**Finding the biaxial strain in the (100) plane that gives Al6FeMo (C2/m) a chosen density**

The question is which biaxial strain in the (100) plane brings the density of Al6FeMo (C2/m) to 4.808 g/cm³, within 0.020 g/cm³. Runs with MACE-MPA-0 in MACE are used to find it. Runs could be carried out at -2.4, -1.2, 0, +1.2 and +2.4 % and at no other setting.

At 0 %, the result is 4.630 g/cm³.

The value obtained so far was too low. It is known that stretching a crystal usually lowers its density. The next run therefore used -1.2 %, on the side this points to. It gave 4.713 g/cm³.

A linear estimate puts the target at roughly -2.6 %. The nearest setting, -2.4 %, gives 4.800 g/cm³.

With this result, the target of 4.808 g/cm³ is met within the tolerance. The search is complete.

The complete set of runs is given below in the order of execution.

| strain (%) | density (g/cm³) |
|---|---|
| 0 | 4.630 |
| -1.2 | 4.713 |
| -2.4 | 4.800 |